At which share of Si replaced by Sn does the bulk modulus of SiGe (zinc blende) reach 54.5 GPa, within 1.0 GPa? Calculations with PET-OMAD-S in UPET are used to find out. Runs can be performed at 0, 25, 50, 75 and 100 % and at no other settings.

The search begins at 100 %, which gives 49.2 GPa. A value too low at the extreme setting leaves settings on one side only. Of these, 50 % comes next. Its result is 60.3 GPa.

The last two runs, joined by a straight line, meet the target near 76 %. Of the available settings, 75 % is closest. It gives 54.4 GPa. This is within the tolerance, and the search ends.